Screening crystals of space group P3m1 for a chosen maximum zone-centre phonon frequency without LO shift

The search covers 11 crystals of space group P3m1, with a maximum zone-centre phonon frequency without LO shift of 1013 cm⁻¹, within 30 cm⁻¹, as the aim. One candidate at a time is calculated with SevenNet-0 in SevenNet 0.13.0.

The mean atomic mass of each candidate is already known and is listed below.

```
candidate   mean atomic mass (u)
ScAl4GaN6                   25.6
NbW2CN2                     83.4
SiC                         20.0
MgCu3O4                     34.9
Co3NiPt                     86.1
HfSi5C6                     32.6
HgPb2Te2Se                 158.2
Si7PbC8                     31.2
NbCr2CN2                    39.5
SiSn2CO8                    33.8
NbMo2CN2                    54.1
```

Since earlier results for crystals of space group P3m1 mostly pair a higher mean atomic mass with a lower maximum zone-centre phonon frequency without LO shift, the search is steered accordingly.

First, MgCu3O4 is calculated, giving 522 cm⁻¹. The result is too low, which points to a lower mean atomic mass. The next candidate is therefore SiC, with a mean atomic mass of 20.0 u, and it gives 1018 cm⁻¹. The result meets the target of 1013 cm⁻¹ within the tolerance, so this is the crystal sought.